Among 11 crystals that contain sulfur, a crystal is sought whose volume per atom is 19.768 Å³, to within 0.400 Å³. For this purpose the volume per atom is calculated candidate by candidate with LDA using CP2K 2026.2.

Values of the mean atomic mass, known beforehand for every candidate, are collected in the following table.

```
candidate    structure  mean atomic mass (u)
Hg4Te3S          P-43m                   152
Cd4SnSeS4          R3m                    78
Ca6Ge2SO          C2/m                    43
AlAgSb2S5         P3m1                    60
ZrS2            Pca2_1                    52
GaInS2             R3m                    62
Cd6Te2SeS3        Pmm2                    92
TiSn2Se4S2        P3m1                    74
ScBiTe2S           R3m                   108
Cd3HgTe2SeS       P3m1                   113
GaInS2            P3m1                    62
```

In earlier results for crystals that contain sulfur, the volume per atom mostly rises with the mean atomic mass, a higher mean atomic mass going with a larger volume per atom. This trend guides the selection.

The first candidate is ScBiTe2S, for which a volume per atom of 26.962 Å³ is obtained. The value is too high. The next candidate is therefore ZrS2, whose mean atomic mass is lower, at 52 u, and for which 18.954 Å³ is obtained. A straight line through the last two results places the target at a mean atomic mass of about 58 u. Of the candidates left, AlAgSb2S5 comes nearest, with 60 u, and it gives 19.702 Å³. This crystal meets the target of 19.768 Å³ within the tolerance and is thus the one that was sought. The search required three runs.